**HfSnO4 (Cmmm): mean nearest-neighbour distance as a function of strain along [010] under uniaxial stress**

The aim was to find the strain along [010] under uniaxial stress at which the mean nearest-neighbour distance of HfSnO4 (Cmmm) reached 2.078 Å, within 0.001 Å. This was determined by calculations with MACE-MPA-0 in MACE 0.3.16. The calculations were restricted to -2, -1, 0, +1 and +2 %, and no other settings were available.

Starting at 0 %, the calculation gave a value of 2.093 Å. The current value was too high, and because stretching a crystal usually moves its atoms apart, the search turned to the side this implied. At −1 % the result was 2.087 Å.

Drawing a straight line through the two most recent results gave an estimate of about −2.5 %. At −2 %, the nearest setting available, the value was 2.078 Å. The search was completed at −2 %, where the value of 2.078 Å met the target.

The runs were made in the order shown in the table below.

```
strain (%)  mean nearest-neighbour distance (Å)
0                                         2.093
−1                                        2.087
−2                                        2.078
```